The task is to find which of 11 crystals of three elements has a longitudinal speed of sound of 3.26 km/s, to within 0.20 km/s. Calculations with MACE-MPA-0 in MACE give the longitudinal speed of sound of one candidate at a time.

The known mean atomic mass of the candidates is collected in the following table.

| candidate | structure | mean atomic mass (u) |
|---|---|---|
| Sc2ZnO4 | spinel | 31 |
| TiAlAg | P3m1 | 61 |
| MgSc2O4 | R3m | 25 |
| Nb3CN2 | P-6m2 | 53 |
| Mg4Ta2O9 | P3c1 | 40 |
| Cu3Au5Sn8 | C2/m | 133 |
| Ni4P3S5 | R3 | 41 |
| CuAg2Sn | P3m1 | 99 |
| VPtSi | half-Heusler | 91 |
| GaInO3 | R3m | 47 |
| Al2InN3 | P3m1 | 35 |

The search draws on a trend among crystals of three elements: in earlier results, those with a higher mean atomic mass mostly show a lower longitudinal speed of sound.

We begin with Ni4P3S5 and obtain 6.32 km/s. The value lies above the target, and CuAg2Sn, with a higher mean atomic mass of 99 u, comes next. The calculation yields 3.16 km/s. This meets the target of 3.26 km/s, so this crystal is the one sought.